### The share of Na replaced by Mg that gives NaAlSi (P4/nmm) a chosen lattice parameter c

The target is a lattice parameter c of 6.9987 Å for NaAlSi (P4/nmm), within 0.0100 Å. The setting to vary is share of Na replaced by Mg. Each run uses PBEsol in VASP 6.6.1. The settings at which a calculation may be performed are restricted to 0, 6.25, 12.5 and 25 %.

A first calculation at 12.5 % gives 7.1851 Å.
The value is too high. With one run, the direction is open. A second run at 25 % yields 7.0012 Å.
The value is close enough to the target. No further runs are needed.